**Biaxial strain in the (001) plane and the volume per atom of MgF2 (rutile)**

The task is to find the biaxial strain in the (001) plane at which the volume per atom of MgF2 (rutile) reaches 10.790 Å³, within 0.030 Å³. LDA calculations in SIESTA provide the answer. The setup permits calculations at -2, -1, 0, +1 and +2 % and at no other settings.

A first calculation at 0 % returns 10.656 Å³. The current result is too low, and stretching a crystal usually gives it more volume. The search therefore tries +1 % next and obtains 10.802 Å³. The result lies within the tolerance, which ends the search after two runs.